Target for this search: a density of 9.603 g/cm³ for CuAuGe2 (P-3m1), within 0.010 g/cm³, set by choosing the biaxial strain in the (10-10) plane. The runs are done with PET-MAD-S 1.6 in UPET 0.3.1. At present, the calculations can be carried out at -1, 0, +1 and +2 % only.

Starting at 0 %, the calculation gives 9.731 g/cm³. The value so far is too high. Because stretching a crystal usually lowers its density, the next run uses +1 %, which gives 9.665 g/cm³. The linear estimate through the last two points is about +1.9 %. At +2 %, the nearest setting available, the result is 9.602 g/cm³. Being within the tolerance, this result concludes the search.